We have 12 crystals that contain carbon, and we want the one whose effective electron mass comes to 0.64 mₑ, give or take 0.04 mₑ. Each candidate gets its own PBE calculation in CP2K 2026.2.

We start from what earlier calculations tell us about the minimum direct gap of each candidate:

<table>
<tr><th>candidate</th><th>minimum direct gap (eV)</th></tr>
<tr><td>Sn2PbC3 (P3m1)</td><td>0.4</td></tr>
<tr><td>Ge2PbC3 (P3m1)</td><td>1.0</td></tr>
<tr><td>GeSiC2 (P-4m2)</td><td>2.0</td></tr>
<tr><td>KSrCO3F (P-6m2)</td><td>4.2</td></tr>
<tr><td>CaMgC2O6 (R-3)</td><td>5.4</td></tr>
<tr><td>MgPbC2N4 (C2/m)</td><td>1.6</td></tr>
<tr><td>GeSnC2 (P3m1)</td><td>1.8</td></tr>
<tr><td>SiCO4 (P2_1)</td><td>5.8</td></tr>
<tr><td>SiCO4 (C222_1)</td><td>6.9</td></tr>
<tr><td>TaBC2 (P6_3mc)</td><td>0.4</td></tr>
<tr><td>TiSi5C6 (P31m)</td><td>1.9</td></tr>
<tr><td>Si3Sn2C5 (R3m)</td><td>2.4</td></tr>
</table>

Earlier results give a useful rule for crystals that contain carbon: where the minimum direct gap is larger, the effective electron mass is mostly larger as well. We let this guide the choice. The first candidate is MgPbC2N4, which gives 0.43 mₑ. As the result falls short of the target, Si3Sn2C5, with a larger minimum direct gap of 2.4 eV, is calculated next and gives 0.33 mₑ. With Si3Sn2C5 we actually got further from the target, which the rule of thumb didn't predict. Clearly the minimum direct gap doesn't decide everything. As the result falls short of the target, KSrCO3F, with a larger minimum direct gap of 4.2 eV, is calculated next and gives 0.62 mₑ. So this crystal is the one we wanted, and we are done.